### Picking one of the crystals that contain copper by its bulk modulus

The target is a bulk modulus of 69.00 GPa, with a tolerance of 2.00 GPa. There are 9 crystals that contain copper to choose from. We calculate them one at a time, with PET-OMat-S in UPET 0.3.1.

Before we start, let us look at what is known. Earlier calculations provide the volume per atom of each candidate. The table lists them.

```
candidate       structure  volume per atom (Å³)
InCuSe2             I-42d                25.361
NiCuAuSn             Pmm2                15.664
GaFe2Cu2Ag3          Pmmm                14.598
NiCu6Pt            P4/mmm                12.181
CdCuSb       half-Heusler                21.541
NiCuAg2Sn2           Immm                18.316
CuPdSnBi             Pmm2                21.414
Cu2AgN             P4/mmm                15.760
CdCu3O4              P3m1                12.810
```

Here is a useful pattern from earlier results. Among crystals that contain copper, the bulk modulus is mostly lower when the volume per atom is larger. This guides the search.

1. Let us begin with Cu2AgN. Its bulk modulus is 96.09 GPa.
2. The value lies above the target. The next candidate should have a larger volume per atom. NiCuAg2Sn2 has 18.316 Å³, and it gives 81.05 GPa.
3. A straight line through the last two results puts the target at a volume per atom of about 20.364 Å³. Of the remaining candidates, CuPdSnBi comes nearest (21.414 Å³), and it gives 78.15 GPa.
4. This result is too high. So we pick a crystal with a larger volume per atom. We choose CdCuSb, whose volume per atom is 21.541 Å³. It gives 70.20 GPa.

Here we have found the crystal we were looking for. No more candidates need checking.